# Tuning the mean nearest-neighbour distance of HfSeS (P3m1) by pressure

The question is which pressure gives HfSeS (P3m1) a mean nearest-neighbour distance of 2.5751 Å, within 0.0006 Å. Runs at several settings with PBE+D3(BJ) in VASP answer it. For reference, the available settings are 0, 0.5, 1 and 2 GPa, and no others.

The first run, at 0 GPa, gives 2.5788 Å. So far the result is too high, and pressure usually brings the atoms closer together. The search therefore continues with 0.5 GPa, and the value becomes 2.5755 Å. The result meets the target within the tolerance, which ends the search after two runs.